# Solution: choosing the share of Pb replaced by Sn that gives PbTe (rock salt) its wanted lattice parameter a

Sought is the share of Pb replaced by Sn that brings the lattice parameter a of PbTe (rock salt) to 6.357 Å, to within 0.008 Å, as calculated with HSE06 in the unnamed code. Results can be obtained for 0, 25, 50, 75 and 100 %, and for no other settings.

A first calculation at 0 % yields 6.516 Å. Result of the first run: too high, at an extreme setting. That leaves the settings on one side only. Next: 25 %, which gives 6.479 Å. Right direction, too short a step: 50 % is tried next and gives 6.440 Å.

The value moved toward the target without reaching it. Going further, to 75 %, gives 6.398 Å. The straight line through the last two points meets the target near 99 %. Next, then, is 100 %, with 6.354 Å. That result is close enough to the target of 6.357 Å, and the search stops after five runs.